### Identifying a crystal with a target volume per atom among crystals that contain palladium

Which of 14 crystals that contain palladium has a volume per atom of 11.031 Å³, within 0.300 Å³? We calculated the volume per atom with PBEsol in VASP 6.6.1, one candidate at a time.

The mean atomic mass of each candidate is already known and is listed below.

| candidate | structure | mean atomic mass (u) |
|---|---|---|
| CoPdTeO | R3m | 77.24 |
| Co2Ni2PdSi10 | Imm2 | 41.50 |
| Pd5Mo | P-62m | 104.68 |
| Co6Pd2SiGe3 | P3m1 | 67.70 |
| ScInPd2 | Heusler | 93.15 |
| ZnInCdPd | P4mm | 99.76 |
| PdIrSi2 | P4/mmm | 88.70 |
| CoPd | Cmmm | 82.68 |
| FeCoNiPd | Pmm2 | 69.97 |
| BaPd | Cmcm | 121.88 |
| MnNi6Pd | P4/mmm | 64.19 |
| MnCoNi5Pd | Pmm2 | 64.22 |
| Pd2Pt6Si7Ge | Pm | 103.28 |
| ZrCu4Pd3 | Im-3m | 83.08 |

The choice of candidates was guided by earlier results for crystals that contain palladium, in which a higher mean atomic mass mostly goes with a larger volume per atom.

1. For CoPd, the first candidate, the calculation yields 12.661 Å³.
2. As the result exceeds the target, we turned to a crystal with a lower mean atomic mass, namely FeCoNiPd (69.97 u), which yields 11.792 Å³.
3. Linear estimation from the two most recent results points to a mean atomic mass of about 58.84 u. Among the remaining crystals, MnNi6Pd, with 64.19 u, is closest and gave 11.150 Å³.

As this value matches the target within the tolerance, the search ends with this crystal, after three runs in total.